# Matching a wanted ionisation energy within films with (010) faces

This search looks for a crystal with an ionisation energy of 3.214 eV, within 0.100 eV, among 11 films with (010) faces. Each candidate in turn gets an HSE06 calculation in the unnamed code.

For each candidate, earlier calculations supply the band gap, shown in the table that follows.

| candidate | crystal structure | film | band gap (eV) |
|---|---|---|---|
| Mg2CdSeS2(010) | Cmc2_1 | 10.7 Å | 3.37 |
| Ga2In2Te5S(010) | Cm | 4.2 Å | 2.01 |
| ZnCd2Hg2S5(010) | Cm | 8.1 Å | 2.23 |
| CdSiN2(010) | Pna2_1 | 13.3 Å | 2.64 |
| Zn4CdTeSe4(010) | Imm2 | 4.1 Å | 2.38 |
| MgSn2Pb2Se5(010) | Imm2 | 12.0 Å | 1.14 |
| MgHgS2(010) | Cm | 4.1 Å | 3.14 |
| Ba2ZnAsN(010) | P2_1/m | 6.2 Å | 0.76 |
| SrS3(010) | Aea2 | 8.1 Å | 2.56 |
| Pb7Se2S5(010) | C2/m | 8.5 Å | 1.08 |
| Sr2ZnBiP(010) | P2_1/m | 8.9 Å | 1.27 |

Among films with (010) faces, a larger band gap mostly goes with a higher ionisation energy, according to earlier results. The search uses this to choose among the candidates.

A calculation on Mg2CdSeS2(010) opens the search and returns 6.776 eV. Too high, so we turn to Ba2ZnAsN(010), whose band gap of 0.76 eV is smaller. It gives 3.256 eV. This crystal is the one the search looks for, so the search ends here.